For Si2GeSnO8 (Imm2), the biaxial strain in the (100) plane is varied until the band gap equals 2.079 eV within 0.030 eV. Each run uses LDA in VASP 6.6.1. The geometries had been relaxed with PBEsol before the present calculations. For this search, runs are limited to -1.2, 0, +1.2 and +2.4 %.

Starting point: +1.2 %, with a result of 2.332 eV. Above target. To find the direction, the next run is made at 0 %, which gives 2.562 eV. Fitting a straight line to the last two results puts the target near +2.5 %. The run is made at +2.4 %, the nearest available setting, and gives 2.096 eV. This is within the tolerance of the target, and the search stops after three runs.

The following table records each run in the sequence in which it was performed.

```
strain (%),band gap (eV)
1.2,2.332
0,2.562
2.4,2.096
```